This entry records a search for the pressure at which CaO (rock salt) attains a density of 3.24 g/cm³ to within 0.01 g/cm³, using PBE in the unnamed plane-wave code. Calculations for this entry are available only at -2, -1, 0, 1.8, 4.2, 9, 18, 30, 45 and 60 GPa.

The opening run is made at 0 GPa and comes out at 3.30 g/cm³.
Given that pressure raises the density, a result that is too high calls for a move toward -1 GPa. The run there gives 3.27 g/cm³.
By a linear estimate from the last two runs, the target should lie near -2.0 GPa. Using the closest available setting, -2 GPa, gives 3.24 g/cm³.
This result lies within the tolerance, and the search ends.